**Finding a given electron affinity within films with (010) faces that contain fluorine**

One at a time, 8 films with (010) faces that contain fluorine are calculated with PBE in GPAW until one reaches an electron affinity of 2.023 eV, within 0.100 eV.

Earlier calculations provide these band gaps for the candidates:

```
candidate      crystal structure    film  band gap (eV)
Al4As3F3(010)                 Cm   5.9 Å          1.151
BaF2(010)                   Pnma   8.2 Å          5.814
SrMgF4(010)               Cmc2_1  14.7 Å          6.301
MgZnF4(010)                 Cmmm  13.5 Å          3.942
YF3(010)                    Pnma  10.4 Å          7.177
CaMgF4(010)                 Cmmm  10.7 Å          5.634
BaCa2F6(010)                Immm   8.7 Å          5.068
CaF2(010)                   Pnma   7.3 Å          6.559
```

In earlier results for films with (010) faces that contain fluorine, those with a larger band gap mostly have a smaller electron affinity. The choice of candidate follows this trend.

Candidate one is Al4As3F3(010), at 4.376 eV. Above the target. Next is BaCa2F6(010), whose band gap is larger at 5.068 eV, giving 2.053 eV. This crystal is the one sought, and the search ends.